The following question is considered: which of 8 films that contain carbon has an electron affinity of 3.9 eV, within 0.1 eV? The electron affinity is obtained with MS2 in VASP, one candidate after another. Prior to these calculations, the structures had been relaxed with PBEsol. The table below lists the band gap of the candidates, as obtained in earlier calculations.

```
candidate        crystal structure                     film  band gap (eV)
K4TeC4S3N4(010)                  –  13 Å, Te at the surface            4.0
TiSiC2(11-20)                  R3m                    9.5 Å            0.9
K4SeC4S3N4(010)                  –  13 Å, Se at the surface            4.5
BC2N(110)                   P222_1                    5.1 Å            1.8
KCSN(010)                        –   13 Å, S at the surface            4.6
K4C4S3N4O(010)                   –   13 Å, O at the surface            4.8
SiC(10-10)                  P6_3mc          5.3 Å, H-capped            3.6
Si3GeC2(010)                    Cc                   10.1 Å            0.2
```

In earlier results for films that contain carbon, the electron affinity mostly falls as the band gap rises, a larger band gap going with a smaller electron affinity. This trend guides the selection.

The calculation is first performed for K4SeC4S3N4(010), yielding an electron affinity of 1.6 eV. To raise the result, a crystal with a smaller band gap is required, and BC2N(110), with 1.8 eV, is selected. It gives 4.0 eV. With 4.0 eV, BC2N(110) meets the target of 3.9 eV, after two runs.